**Selection of crystals that contain germanium by formation energy**

Which of 10 crystals that contain germanium has a formation energy of -1.44 eV/atom, within 0.06 eV/atom? The formation energy is calculated for one candidate at a time with PBEsol in SIESTA. The table lists the known mean atomic mass of every candidate.

```
candidate,mean atomic mass (u)
Ge4Sn3C3 (Cm),68.27
YCrGe3 (P6_3/mmc),71.76
Mn2AlCo4Ge (P4/mmm),55.65
Ge3SnS4 (C2/m),58.10
Ge3Sn5C2 (Cm),83.55
ZnGeO3 (Cm),37.20
ZrTiSiGe (Pm),59.95
SiGe4Sn8Pb3 (P3m1),118.12
GeSn2C (Pmn2_1),80.52
Ga4GeSb2Se (I-42m),84.25
```

Among crystals that contain germanium, a higher mean atomic mass has mostly gone with a higher formation energy in earlier results. The choice of candidates follows this rule.

The first candidate, ZrTiSiGe, gives a formation energy of -0.82 eV/atom.

Too high, so the search turns to a lower mean atomic mass, choosing ZnGeO3 (37.20 u), which gives -1.48 eV/atom.

This meets the target of -1.44 eV/atom within the tolerance, so the crystal is the one looked for.